**Searching among films that contain chromium for a target work function**

The aim is to find which of 14 films that contain chromium has a work function of 4.183 eV within 0.060 eV. Calculations with PBEsol in VASP 6.6.1 treat the candidates one after the other.

We list the mean nearest-neighbour distance of all candidates, taken from earlier calculations, in the table below.

| candidate | crystal structure | film | mean nearest-neighbour distance (Å) |
|---|---|---|---|
| CrSi2(0001) | P6_422 | 8.4 Å | 2.3768 |
| Cr2In(110) | I4/mmm | 4.3 Å | 2.2929 |
| CrB2(11-20) | P6/mmm | 7.4 Å | 1.8651 |
| CrN(110) | rock salt | 4.3 Å | 1.9812 |
| CrMoSn4(0001) | – | 10 Å, Mo at the surface | 2.7697 |
| CrCo2Si(110) | Heusler | 7.9 Å | 2.3271 |
| Cr5Ni2(001) | – | 10 Å, Ni at the surface | 2.4064 |
| Cr3NiSb4(10-10) | P-3m1 | 3.4 Å | 2.4964 |
| CrSnO4(100) | Cmmm | 9.8 Å | 1.8998 |
| CrSn2(0001) | – | 10 Å, Cr at the surface | 2.7868 |
| CrSe(11-20) | NiAs type | 7.4 Å | 2.4872 |
| CrMoSi2(001) | P2_1 | 4.7 Å | 2.3310 |
| Cr2WB3(001) | – | 9 Å, W at the surface | 1.9594 |
| Cr3Mo2B10(11-20) | – | 7 Å, Mo at the surface | 1.8625 |

The choice of candidates follows a trend seen in earlier results for films that contain chromium. In these, a larger mean nearest-neighbour distance usually comes with a smaller work function.

The first candidate is CrB2(11-20), whose work function comes out at 5.609 eV. The value exceeds the target. We therefore choose CrSe(11-20), whose mean nearest-neighbour distance is larger at 2.4872 Å, and obtain 4.327 eV. A linear estimate from the last two results places the target near a mean nearest-neighbour distance of 2.5571 Å. The nearest remaining candidate, Cr3NiSb4(10-10) with 2.4964 Å, yields 4.606 eV. With Cr3NiSb4(10-10), the value moves the wrong way, which shows that factors besides the mean nearest-neighbour distance matter. We proceed with further candidates. Since the result is too high, the next candidate has a larger mean nearest-neighbour distance. CrMoSn4(0001) (2.7697 Å) gives 4.319 eV. Since the result is too high, the next candidate has a larger mean nearest-neighbour distance. CrSn2(0001) (2.7868 Å) gives 4.166 eV. The value matches the target of 4.183 eV within the tolerance, so this crystal ends the search after five runs.